This memo tracks a search: for NaFeO2 (C2/m), what biaxial strain in the (001) plane brings the density to 4.573 g/cm³ within 0.010 g/cm³? Each run uses PBEsol in VASP 6.6.1. We can run the calculations at -2, -1, 0, +1 and +2 % and at no other settings.

The first run, at 0 %, gives 4.427 g/cm³. So far the result is too low. We know that stretching a crystal usually lowers its density, so that points to −1 % as the next setting. It gives 4.492 g/cm³. From the last two runs, a linear estimate lands at about −2.2 %. The closest setting we can use is −2 %. Result: 4.567 g/cm³. That result is within the tolerance, which wraps up the search after three runs.

The runs described above are gathered in the following table, listed in the order they were run.

| strain (%) | density (g/cm³) |
|---|---|
| 0 | 4.427 |
| −1 | 4.492 |
| −2 | 4.567 |